# ZrV5CN5 (P3m1): locating a target mean nearest-neighbour distance as a function of biaxial strain in the (0001) plane

The biaxial strain in the (0001) plane at which the mean nearest-neighbour distance of ZrV5CN5 (P3m1) reaches 2.0828 Å, within 0.0020 Å, is determined from PET-OMat-S calculations performed with UPET 0.3.1. Runs could be performed at -1, 0, +1 and +2 % only.

A value of 2.0785 Å results from the initial calculation at 0 %. The value obtained so far was too low. Since stretching a crystal usually moves its atoms apart, the search was moved to +2 %, where 2.0976 Å was obtained. With the target enclosed by the results at 0 % and +2 %, the next calculation is made at +1 %, between the two, and gives 2.0880 Å. No setting meets the tolerance. The neighbouring settings 0 % and +1 % give results either side of the target of 2.0828 Å, but neither lies close enough. The nearer is 0 %, with 2.0785 Å, and a straight line between the two results reaches 2.0828 Å at about +0.5 %.